The target was a maximum zone-centre phonon frequency without LO shift of 695.12 cm⁻¹, within 20.00 cm⁻¹, among 16 crystals of space group Cmmm. Calculations used CHGNet 0.3.0 in the chgnet package, one candidate at a time.

Values of bulk modulus for all candidates were available from earlier calculations and are tabulated below.

\begin{tabular}{lr}
\hline
candidate & bulk modulus (GPa) \\
\hline
HfSnO4 & 171.93 \\
MgCoF4 & 68.13 \\
CoNiF4 & 68.44 \\
TaSbO4 & 160.00 \\
MoTe2O9 & 115.90 \\
NbW2O8 & 241.10 \\
TaRuO4 & 185.27 \\
GeSnO4 & 179.68 \\
TaSO & 153.36 \\
W2SnO8 & 235.91 \\
HfTi2TaO8 & 179.81 \\
TaW2O8 & 236.73 \\
SnSiO4 & 212.71 \\
HfTi2NbO8 & 180.82 \\
NbGaSe2O2 & 83.14 \\
Re2MoO9 & 142.07 \\
\hline
\end{tabular}

Earlier results for crystals of space group Cmmm showed that those with a higher bulk modulus mostly had a higher maximum zone-centre phonon frequency without LO shift. This trend guided the choice of candidates. The first calculation, for CoNiF4, returned 393.40 cm⁻¹. Below target, so the search moved to a higher bulk modulus: GeSnO4 (179.68 GPa) gave 734.45 cm⁻¹. A straight line through the two latest results set the target near a bulk modulus of 166.85 GPa, so HfSnO4, at 171.93 GPa, was calculated next. It gave 686.25 cm⁻¹. It matched 695.12 cm⁻¹ within the tolerance, which identified it as the crystal looked for. The search took three runs.